### Setting the volume per atom of Al6PN5 (P3m1) by adjusting the biaxial strain in the (0001) plane

Using UPET 0.3.1 at the PET-MAD-S 1.6 level, I search for the biaxial strain in the (0001) plane that brings the volume per atom of Al6PN5 (P3m1) to 11.980 Å³, with a tolerance of 0.030 Å³. Only the settings -2, -1, 0, +1 and +2 % could be computed, so the answer has to be chosen from among them.

My first run, at 0 %, gives 11.678 Å³. At this point my result was too low. It is known that stretching a crystal usually gives it more volume, so the next setting I chose was +2 %, and it yielded 11.997 Å³. This matches the target of 11.980 Å³ within the tolerance, so I stopped the search after two runs. An interpolation between the runs places exactly 11.980 Å³ near +1.89 %.